Among 17 crystals of four elements, one with a formation energy of -0.9933 eV/atom is sought. The tolerance is 0.1000 eV/atom. Candidates are calculated one after another with r2SCAN in GPAW. For every candidate, the mean atomic mass is already known. It is given in the table below.

```
candidate            mean atomic mass (u)
ZrHf2TiO8 (P2)                       52.0
In5Ag4AuSn2 (Cm)                    120.0
AlGa5Sb4As2 (C2)                     84.4
Mg3SnPb2Se6 (C2/m)                   90.0
Na12Zn2SeS7 (P3m1)                   32.3
Ba3HfSn2S9 (Cmmm)                    74.4
Zr3Hf2Ti3Si8 (Pmm2)                  62.4
GaIn3Te3Se (Immm)                   109.5
Ga3In2SbAs4 (Cm)                     86.0
BaSrHf2O6 (I-42m)                    67.8
ScAgTeS (Pmm2)                       78.1
Na4Li8HgPb3 (Pm-3m)                  60.6
HfSiSn2O8 (Pmmm)                     47.7
Mn2SeSO8 (Amm2)                      29.1
AlInSbP (R3m)                        73.6
Hf4Ti2CN5 (P-3m1)                    74.3
TaNbW2Si5 (Cm)                       86.9
```

For crystals of four elements, earlier results link mean atomic mass and formation energy. A higher value of one mostly comes with a higher value of the other. The choice of candidates follows this.

A first calculation for Na12Zn2SeS7 yields a formation energy of -1.2532 eV/atom. Too low a value calls for a higher mean atomic mass. The next candidate is HfSiSn2O8, at 47.7 u. The result is -2.4152 eV/atom. The result for HfSiSn2O8 moved away from the target, against the rule of thumb. So the mean atomic mass is not all that counts. The search goes on. Since the value is too low, the next candidate is ScAgTeS, with a higher mean atomic mass of 78.1 u. Its result is -1.0739 eV/atom. This value is close enough to the target. No further crystal is checked.